Which pressure puts the mean nearest-neighbour distance of TaGa3 (I4/mmm) at 2.6797 Å, within 0.0030 Å? Calculations with r2SCAN in GPAW settle it. Runs are only available at 0, 3, 6 and 9 GPa.

The first run, at 0 GPa, gives 2.6857 Å. The value is too high, and since pressure usually brings the atoms closer together, the next run uses 3 GPa. It gives 2.6690 Å. So the search ends without a match. Between neighbouring settings 0 GPa and 3 GPa the result passes 2.6797 Å, but neither is close enough. Best is 0 GPa, giving 2.6857 Å. Interpolating linearly, 2.6797 Å would be reached at about 1.1 GPa.